Here the biaxial strain in the (110) plane is varied until the calculated density of BaCaTi2O6 (P4/mmm) lies within 0.009 g/cm³ of 5.145 g/cm³. All runs use PBE in Quantum ESPRESSO. No runs can be made between the listed settings, which are -2.4, -1.6, -0.8 and 0 %.

At 0 %, the starting point, the result is 4.974 g/cm³. The value obtained so far is too low. Because stretching a crystal usually lowers its density, the search moves to -0.8 %, which gives 5.030 g/cm³.

The linear estimate from the last two runs is about -2.44 %. Taking the nearest available setting, -2.4 %, the calculation gives 5.145 g/cm³. The target is met at -2.4 %, with 5.145 g/cm³, and the workflow finishes after three runs.